Among 13 crystals that contain mercury, I looked for one with a Young's modulus of 112 GPa within 3 GPa, calculating the Young's modulus with PET-OMAD-S in UPET 0.3.1 for one candidate at a time. The following table gives the previously calculated mean nearest-neighbour distance for each candidate.

\begin{tabular}{lrr}
\hline
candidate & structure & mean nearest-neighbour distance (Å) \\
\hline
ZnHgPd6 & P-6m2 & 2.744 \\
Zn3Hg3Se5S & P3m1 & 2.494 \\
Hg2Pb6Se5S3 & Pm & 2.726 \\
Na2HgO2 & I4/mmm & 2.117 \\
MgZnHgTe3 & Imm2 & 2.721 \\
Mg2ZnCd2HgTe6 & P1 & 2.733 \\
Cu2HgPbSeS3 & P1 & 2.351 \\
CoHgPd2O4 & C2/m & 1.943 \\
Cd3Hg3TeSe2S3 & P31m & 2.574 \\
Cu2HgPbTe4 & I-42m & 2.633 \\
MgHg2N2 & P-3m1 & 2.300 \\
Mg5HgSe2S4 & Cm & 2.475 \\
KHgCl3 & cubic perovskite & 2.826 \\
\hline
\end{tabular}

Among crystals that contain mercury, a larger mean nearest-neighbour distance has in earlier calculations mostly gone together with a lower Young's modulus, and I relied on this to choose the next candidate.

The first candidate was Cu2HgPbTe4, for which I obtained a Young's modulus of 37 GPa. The result lies below the target, which calls for a smaller mean nearest-neighbour distance. I took CoHgPd2O4, at 1.943 Å, and its calculation gave 118 GPa. Since the result is above the target, the next candidate was MgHg2N2, with a larger mean nearest-neighbour distance of 2.300 Å. This gave 112 GPa. This agrees with 112 GPa within the tolerance, so no further candidates needed to be examined.